**Which pressure gives YB2 (P6/mmm) the wanted density**

For YB2 (P6/mmm), the pressure is changed until the density comes to 4.92 g/cm³, within 0.02 g/cm³. Method: BLYP. Program: VASP. Runs are available only at 0, 3, 6 and 12 GPa.

Starting at 3 GPa gives 5.01 g/cm³. The value is too high, and pressure raises the density. So 0 GPa comes next. It gives 4.92 g/cm³. That is close enough to 4.92 g/cm³. Search done after two runs.